Searching crystals of four elements for a target density

Among 9 crystals of four elements, the question is which has a density of 3.43 g/cm³, within 0.10 g/cm³. To answer it, candidates are calculated in turn with LDA in SIESTA. Each candidate's mean atomic mass is known from the start and appears in the following table.

```
candidate   structure  mean atomic mass (u)
TaWMo2Se8        Pmm2                    99
KLiNb2O6           R3                    33
Mg5CdSe4S2         Cm                    51
Sr2AlSbO6       Fm-3m                    42
Si3Ge2SnC2         Cm                    47
MgZnSn4O10       Amm2                    45
AuMo2SbO8          P2                    53
TiSn3Se6S2       P3m1                    78
Hf2Ti2MoN5        R3m                    62
```

Earlier data on crystals of four elements show a tendency that helps here. Those with a higher mean atomic mass mostly also have a higher density, and the next candidate is chosen accordingly.

The search starts with TaWMo2Se8, which gives 8.33 g/cm³. The value is too high. A lower mean atomic mass should help, so Mg5CdSe4S2 (51 u) is next. Its result is 3.41 g/cm³. This crystal meets the target of 3.43 g/cm³, and the search stops after two runs.